## Screening crystals that contain indium by their estimated Vickers hardness

Our task is to find a crystal. It should have an estimated Vickers hardness of 6.8 GPa, within 0.1 GPa. The candidates are 12 crystals that contain indium, and we calculate them one by one with r2SCAN in GPAW 26.7.0.

Before we start, let us look at what is known. Earlier calculations provide the volume per atom of each candidate. The table lists them.

| candidate | volume per atom (Å³) |
|---|---|
| Al3In3As5P (P3m1) | 25.1 |
| In2AsP (P3m1) | 27.0 |
| GaInP2 (P-4m2) | 23.0 |
| GaIn2AsP2 (Imm2) | 24.7 |
| Ga2InSb2As (I-4m2) | 28.6 |
| GaInAs2 (P3m1) | 25.6 |
| AlGaInP3 (P3m1) | 22.2 |
| GaIn2Sb2As (Imm2) | 30.5 |
| Ga5InAs6 (P3m1) | 23.8 |
| AlGaInSb3 (P3m1) | 30.9 |
| AlGaInAs3 (P3m1) | 24.7 |
| In4SbP3 (P-43m) | 27.8 |

We can use earlier results for crystals that contain indium. In these, a larger volume per atom usually comes with a lower estimated Vickers hardness. So the volume per atom helps us choose.

1. The search starts at AlGaInAs3. There the estimated Vickers hardness is 5.8 GPa.
2. The value lies below the target. The next candidate should have a smaller volume per atom. AlGaInP3 has 22.2 Å³, and it gives 6.8 GPa.

This is the crystal we were looking for. The search stops here.